### FeNiPt2 (Pmm2): the share of Pt replaced by Co required for a given lattice parameter c

The question was at which share of Pt replaced by Co the lattice parameter c of FeNiPt2 (Pmm2) reaches 4.426 Å, within 0.030 Å. It was answered by calculations with PBEsol in VASP 6.6.1. No runs can be made at settings other than 0, 25, 50, 75 and 100 %.

A value of 4.272 Å was obtained from the first run, at 100 %. Since the first run already used an extreme setting and its value came out too low, the search could only continue in one direction. The next run was made at 50 %, which gave 4.507 Å. A straight line through the last two runs reaches the target at about 67 %. The nearest available setting, 75 %, was run next and gave 4.372 Å. The target of 4.426 Å could not be met within the tolerance. It falls between the results for 50 % and 75 %, two neighbouring settings, and of these 75 % is closer, with 4.372 Å. Interpolating linearly between the two results places the target at about 65 %.